Volume per atom of GaAlP2 (P-4m2) as a function of biaxial strain in the (001) plane

At which biaxial strain in the (001) plane does the volume per atom of GaAlP2 (P-4m2) come to 22.352 Å³, within a tolerance of 0.030 Å³? This is established through calculations with GFN1-xTB using tblite. Calculations can be performed only at the following settings: -1, 0, +1 and +2 %.

The search begins at 0 %, where the result is 21.914 Å³. It is known that stretching a crystal usually gives it more volume. As the value at this stage is too low, the search proceeds to +2 %, which gives 22.335 Å³. The target is thereby reached within the tolerance, and the search closes after two runs.